Solution: picking one of the crystals that contain silicon with a set minimum direct gap

Sought is a crystal among 14 crystals that contain silicon whose minimum direct gap lies within 0.20 eV of 5.29 eV. Calculations use PBE0 in the unnamed plane-wave code, one candidate after another. The crystal structures were relaxed beforehand with another method, PBE. Each candidate's mean atomic mass is listed here:

| candidate | structure | mean atomic mass (u) |
|---|---|---|
| ZnSi2SnO7 | C2 | 32 |
| SiSn | R3m | 73 |
| ZnSiO3 | R-3 | 28 |
| Mg2SiSnO6 | R3 | 29 |
| WSi2 | P6_422 | 80 |
| HfSiO4 | I4_1/amd | 45 |
| Si4GeC5 | P3m1 | 25 |
| MgSi2SnO7 | C2 | 28 |
| La2Si3N4O3 | P-42_1m | 39 |
| SiO2 | rutile | 20 |
| Mg2SiO4 | spinel | 20 |
| K2BaSi4 | Ima2 | 47 |
| Y2Si3N4O3 | P-42_1m | 31 |
| Lu2Si3N4O3 | P-42_1m | 45 |

To choose the next candidate, use the trend seen earlier for crystals that contain silicon: those with a higher mean atomic mass mostly have a smaller minimum direct gap.

1. For WSi2, the first candidate, the calculation gives 1.76 eV.
2. The result lies below the target, so K2BaSi4, whose mean atomic mass is lower at 47 u, is tried. It gives 2.44 eV.
3. That is too low, so a crystal with a lower mean atomic mass comes next: SiO2, with a mean atomic mass of 20 u. It gives 7.87 eV.
4. A straight line through the last two results puts the target at a mean atomic mass of about 33 u. Of the crystals left, ZnSi2SnO7 comes nearest (32 u) and gives 5.68 eV.
5. To bring the value down, La2Si3N4O3 is taken next, since its mean atomic mass is higher (39 u). The result is 5.41 eV.

Match found. The search is complete after five runs.